Selection of crystals of three elements by effective electron mass

Which of 15 crystals of three elements has an effective electron mass of 0.432 mₑ, within 0.020 mₑ? The effective electron mass is calculated for one candidate at a time with r2SCAN+D3(BJ) in GPAW. Structures were relaxed beforehand with PBEsol. The table lists the minimum direct gap of each candidate, taken from earlier calculations.

\begin{tabular}{lr}
\hline
candidate & minimum direct gap (eV) \\
\hline
InAlN2 (Pmc2\_1) & 1.80 \\
CuBiTe2 (Pnma) & 0.76 \\
CaBe2P2 (P-3m1) & 1.75 \\
In3AsP2 (Imm2) & 0.73 \\
ZnCd3S4 (P-4m2) & 1.73 \\
Cd3HgS4 (P-4m2) & 1.08 \\
AlGa5P6 (P3m1) & 2.19 \\
ZnHgSe2 (P3m1) & 0.36 \\
Al2InAs3 (I-4m2) & 1.61 \\
ZnGeP2 (I-42d) & 1.61 \\
Na2CuBr3 (P-3m1) & 2.01 \\
Al6PN5 (Cm) & 1.19 \\
Al2InN3 (I-4m2) & 2.23 \\
AlBN2 (Pmc2\_1) & 5.22 \\
Na2GeO3 (Cmc2\_1) & 3.98 \\
\hline
\end{tabular}

For crystals of three elements, the minimum direct gap and the effective electron mass mostly rise together. Earlier results show this. The choice of the next candidate follows it.

Al2InAs3 is calculated first. It gives 0.100 mₑ. The result is below the target. The next candidate should have a larger minimum direct gap. Na2GeO3, at 3.98 eV, gives 0.433 mₑ. The search ends with this crystal, after two runs. Its result is within the tolerance.